Locating the pressure at which CuScO2 (R-3m) reaches a target lattice parameter c

Search over pressure for CuScO2 (R-3m). Goal: lattice parameter c 16.873 Å ± 0.004 Å. Each run uses PET-OMAD-S+D3(BJ) in UPET 0.3.1. The available settings are limited to 0, 2.5, 5 and 7.5 GPa.

At 0 GPa the result is 16.898 Å. The result so far is too high, and pressure usually shortens the lattice parameters. This points to 2.5 GPa, which gives 16.872 Å. The result lies within tolerance. Total: two runs. Interpolation between runs puts exactly 16.873 Å at about 2.40 GPa.